This search covers 11 crystals that contain boron. The aim is a density of states at the Fermi level of 0.17 states/eV per atom, with a tolerance of 0.02 states/eV per atom, and the density of states at the Fermi level is computed with PBE in CP2K 2026.2 for one candidate at a time. For each candidate we already know the mean atomic mass, as shown below.

| candidate | structure | mean atomic mass (u) |
|---|---|---|
| Ta6Si2B | P-62m | 128 |
| Mg6Si2B | P-62m | 24 |
| Ga2Ni6B | P-62m | 56 |
| Ti6Si2B | P-62m | 39 |
| LaCo2B2 | I4/mmm | 56 |
| MnB | Cmcm | 33 |
| YB6 | Pm-3m | 22 |
| Ni6Si2B | P-62m | 47 |
| NiB | Cmcm | 35 |
| Ni6Pb2B | P-62m | 86 |
| Ni6Sn2B | P-62m | 67 |

Within crystals that contain boron, earlier results link a higher mean atomic mass to a higher density of states at the Fermi level in most cases. This relation shapes the choice of candidates. Our first calculation was for MnB. Its density of states at the Fermi level is 0.42 states/eV per atom. Too high. We therefore moved to a lower mean atomic mass and took YB6, with 22 u. It yields 0.12 states/eV per atom. From a linear estimate through the last two points, the target corresponds to a mean atomic mass near 24 u. The closest candidate left is Mg6Si2B, at 24 u, which yields 0.17 states/eV per atom. That matches the target of 0.17 states/eV per atom within the tolerance, and the search ends after three runs.